Goal: find the biaxial strain in the (010) plane at which the in-plane stress of ZrHf2Al (Pmm2) reaches -1.3 GPa, within 0.3 GPa. We run PET-MAD-S 1.6 calculations in UPET. The setup allows runs at -1.6, -0.8, +0.8 and +1.6 % and at no other settings.

We begin with +0.8 %, which yields 1.5 GPa.
We know that more stretching needs more tensile stress. With the value too high, the next setting is -1.6 %, and it returns -3.3 GPa.
The linear estimate from the last two runs points to -0.60 %. We run at -0.8 %, the closest setting we have, and get -1.5 GPa.
This meets the target of -1.3 GPa, so no further runs are needed.